**Searching among crystals that contain aluminium for a target effective hole mass**

The question in this section is which of 14 crystals that contain aluminium has an effective hole mass of 0.96 mₑ, to within 0.03 mₑ. The effective hole mass was calculated one candidate at a time with LDA in GPAW 26.7.0. The geometries come from an earlier relaxation with r2SCAN.

The table below lists the band gap of each candidate, taken from earlier calculations.

```
candidate,structure,band gap (eV)
AlGa5N6,R3,2.411
YAlO3,R-3c,4.959
Al6As5P,Pm,1.253
YAl2GaN4,Pm,2.112
Al8AsP7,Cm,1.354
SrZrAl2O6,I-42m,2.775
Al2Ga4SbAs3P2,Cm,0.384
AlGaCdTe4,I-4,1.383
Al6AsP5,C222,1.342
ZrAl2PbO6,I-42m,1.898
AlBN2,Pca2_1,4.515
AlGa4As5,R3m,0.478
Sc2AlGaAs4,Amm2,0.462
Al2InAsP2,Cm,1.405
```

In earlier results for crystals that contain aluminium, the band gap and the effective hole mass mostly rise together, with a larger band gap going with a larger effective hole mass, and this guided the choice. The calculation for AlGaCdTe4, the first candidate, gives 0.28 mₑ. The result falls short of the target, so SrZrAl2O6 was chosen for its larger band gap (2.775 eV). It gives 0.98 mₑ. Since this is within the tolerance, the search ended here with the crystal that was being looked for, having needed two runs.